**Screening of crystals of space group Amm2 for a given band gap**

Among 14 crystals of space group Amm2, a crystal with a band gap of 2.31 eV, within 0.10 eV, is sought. Candidates are calculated one after another with PBE, using CP2K 2026.2.

The following table gives, for each candidate, the mean nearest-neighbour distance taken from earlier calculations.

\begin{tabular}{lr}
\hline
candidate & mean nearest-neighbour distance (Å) \\
\hline
Ba3SrZr2O8 & 2.2662 \\
Al2Ni2CuAg & 2.4553 \\
AlIn3P4 & 2.4850 \\
Ga4Au4TeSe6S & 2.4437 \\
Zr2HfTiPb4O12 & 2.0823 \\
Al2NiCu2Ag3 & 2.6404 \\
NbPb2AsO6 & 1.9564 \\
VWSi3Ge & 2.5927 \\
Ge15C & 2.3738 \\
KYTi2O6 & 2.0101 \\
Rb6SbPTe8 & 3.0160 \\
TiNbAl3NiRu4 & 2.5806 \\
BaCaZr2O6 & 2.1745 \\
HfTi2NbSi8 & 2.5273 \\
\hline
\end{tabular}

For crystals of space group Amm2, the band gap is mostly smaller where the mean nearest-neighbour distance is larger, according to earlier results. This relation informs the selection.

The first candidate is HfTi2NbSi8, with a calculated band gap of 0.00 eV.

As the value is too low, a candidate with a smaller mean nearest-neighbour distance is selected, namely KYTi2O6, with 2.0101 Å. Its result is 2.27 eV.

With this result inside the tolerance, the search identifies this crystal as the one sought.